At which strain along [010] under uniaxial stress does the volume per atom of ZrTiO4 (Pmmm) come to 11.70 Å³, within 0.02 Å³? I used PBEsol calculations in VASP 6.6.1 to find out. Only the settings -2.4, -1.2, 0, +1.2 and +2.4 % are open to calculation here.

At 0 %, the first run gives 11.60 Å³. So far the value is too low. Since stretching a crystal usually gives it more volume, I moved to +1.2 %, which gives 11.71 Å³. With this result the search is finished, after two runs in total. From an interpolation between the runs, I estimate that exactly 11.70 Å³ is reached near +1.09 %.